I search for the biaxial strain in the (0001) plane that brings the volume per atom of In2Au3SnBi3 (P3m1) to 28.10 Å³ ± 0.03 Å³, calculating with PBE in SIESTA. Available settings: 0, +1, +2 and +3 %. Calculations at other settings are not possible.

I start at 0 % and obtain 27.77 Å³.

Result so far: too low. It is known that stretching a crystal usually gives it more volume, which points to +2 %. That run gives 28.12 Å³. That is within the tolerance, so the search ends here.